Goal: find one of 12 crystals of space group P2_1/c with an effective hole mass of 1.5 mₑ, within 0.1 mₑ. Candidates are calculated one by one with r2SCAN in VASP 6.6.1. Earlier calculations provide the minimum direct gap for all candidates, as listed here.

```
candidate  minimum direct gap (eV)
HgP4                         0.920
K2TeCl6                      3.166
ZnSnN2                       0.477
Na2Zn2O3                     1.570
Ba2Bi2O5                     2.389
Pb2O3                        1.500
Ca2ZrSnS6                    1.014
Ge2O3                        2.276
Bi2O3                        2.915
IrSnSe                       1.013
YScAl2O6                     3.891
TiSiO4                       1.930
```

In earlier results for crystals of space group P2_1/c, the minimum direct gap and the effective hole mass mostly rise together. A larger minimum direct gap points to a larger effective hole mass. This guides the search.

The search begins with HgP4, which gives 0.3 mₑ. Too low. We pick a candidate with a larger minimum direct gap, Ba2Bi2O5 (2.389 eV). The result is 1.5 mₑ. The search is complete. This is the crystal it was looking for.